The aim is to find the share of Nb replaced by Zr for which Ta3Nb3Sn2 (Pmm2) has a lattice parameter a of 5.350 Å, to within 0.007 Å. Calculations with PBEsol, carried out in Quantum ESPRESSO, serve this purpose. The set of permitted settings comprises 0, 33.3, 66.7 and 100 % and nothing beyond these.

An initial calculation at 33.3 % yields 5.266 Å. As the value is too low and the direction of change is not yet known, a second run at 66.7 % is performed, with a result of 5.287 Å. Although the previous step moved toward the target, it fell short. The search continues further at 100 %, which yields 5.346 Å. The value falls within the accepted tolerance, which brings the search to an end after three runs.